Search of crystals that contain carbon for a set value of density of states near the Fermi level

Which of 11 crystals that contain carbon has a density of states near the Fermi level of 0.30 states/eV per atom, within 0.01 states/eV per atom? To answer this, the density of states near the Fermi level is calculated for one candidate at a time with LDA in PySCF 2.15.1. The geometries were taken from an earlier relaxation with rev-vdW-DF2. The search is guided by the mean atomic mass, known for all candidates and given below.

| candidate | structure | mean atomic mass (u) |
|---|---|---|
| GePb4C3 | P3m1 | 117 |
| Ge2Pb5C3 | P3m1 | 122 |
| GePbTeC | P3m1 | 105 |
| SiSnPbC | P3m1 | 92 |
| GeSn4C3 | P3m1 | 73 |
| Si3GeSn2C4 | P3m1 | 44 |
| SiGe2C3 | P3m1 | 35 |
| SnGeSiC | P3m1 | 58 |
| SiPb2C | Pmm2 | 114 |
| GeSn2C | P-6m2 | 81 |
| Ge2SnC3 | P3m1 | 50 |

Previous work on crystals that contain carbon shows that a higher mean atomic mass usually goes with a higher density of states near the Fermi level. Within crystals that contain carbon, this serves as a guide when choosing which candidate to calculate.

The first candidate is SnGeSiC, with a density of states near the Fermi level of 0.18 states/eV per atom. This is too low, so the next candidate has a higher mean atomic mass: SiSnPbC, with 92 u. It gives 0.30 states/eV per atom. Being within the tolerance, this crystal satisfies the search, and no further candidates are examined.